Goal: find the share of Zn replaced by Be that brings the lattice parameter a of Zn2CdHgS4 (P3m1) to 3.719 Å within 0.010 Å, using PET-OMat-S+D3(BJ) calculations in UPET 0.3.1. The settings open to me are 0, 33.3, 50, 83.3 and 100 %. Nothing in between can be run.

My first setting was 50 %, which gives 3.835 Å.

Too high. A single run gives no direction, so I added a run at 0 % and got 3.957 Å.

From the last two runs, a linear estimate points to about 98 %, so I chose 100 % as the nearest available setting. It gives 3.715 Å.

That meets the target within tolerance. I ended the search after three runs.